## Search over share of S replaced by Se for a set shear modulus of LaS (rock salt)

The task is to find the share of S replaced by Se for which the shear modulus of LaS (rock salt) equals 44.2 GPa, allowing 0.4 GPa. Runs are done with PBEsol in VASP. Only 0, 25, 50, 75 and 100 % can be run, and nothing else is available.

First run at 100 %: 35.5 GPa. A value below the target at the end of the range leaves only one direction open. The run with 50 % comes next and gives 39.6 GPa. Not there yet, though the trend is right. The run at 25 % gives 42.0 GPa. The last two runs, joined by a straight line, meet the target at roughly 2 %. Using 0 %, the nearest available, gives 44.4 GPa. That meets the target of 44.2 GPa within tolerance. No further runs needed.